Sought: the biaxial strain in the (0001) plane that brings the in-plane stress of Co2Ru4WMo (P-6m2) to −9.475 GPa, within 0.900 GPa. Each run uses PET-OMat-S in UPET. The choice is limited to -2, -1, +1 and +2 %, since calculations are possible at these settings and at no others.

The first run, at +1 %, gives 4.091 GPa. It is known that more stretching needs more tensile stress. Because the current value is too high, the next run used −2 % and obtained −9.693 GPa. That result is within the tolerance, and the search stops after two runs.